A crystal with a target ionisation energy among films with (110) faces

Among 9 films with (110) faces, the aim is one with an ionisation energy of 5.570 eV, within 0.100 eV. Candidates are calculated one after another with HSE06@PBE in GPAW 26.7.0. The structures used here were relaxed beforehand with PBE. The band gap for each candidate, from earlier calculations:

| candidate | crystal structure | film | band gap (eV) |
|---|---|---|---|
| SnPbO2(110) | Imma | 5.9 Å | 1.87 |
| CdSiAs2(110) | I-42d | 6.3 Å | 1.00 |
| GeSnO4(110) | I4_1md | 7.0 Å | 3.12 |
| Li2Te(110) | antifluorite | 11.5 Å | 3.33 |
| MgZnTe2(110) | Pmc2_1 | 11.6 Å | 2.72 |
| In2Se3(110) | Imm2 | 11.6 Å | 2.02 |
| MgHfN2(110) | I-42d | 8.6 Å | 2.37 |
| Ca3BN3(110) | P4/mmm | 5.1 Å | 1.89 |
| RbKCl2(110) | P4/mmm | 16.4 Å | 6.02 |

Earlier results for films with (110) faces point to a rule that holds for most of them: a larger band gap goes with a higher ionisation energy. The candidates were picked on that basis.

The search begins with GeSnO4(110), whose ionisation energy is 9.263 eV.

Too high. I moved to a smaller band gap with CdSiAs2(110) (1.00 eV), which gives 5.478 eV.

So this crystal is the one that was wanted, and no further candidates need to be checked.